For ZrPtSi2 (Pmc2_1), we need the strain along [010] under uniaxial stress at which its mean nearest-neighbour distance comes to 2.5400 Å within 0.0005 Å. We find it with PET-OMAD-S runs in UPET. Any run has to use one of -2, -1, 0, +1 and +2 %.

At +1 %, the first result is 2.5429 Å.

The value so far is too high. Since stretching a crystal usually moves its atoms apart, the next run uses 0 %, which gives 2.5403 Å.

That is close enough to the target of 2.5400 Å, and the search stops here.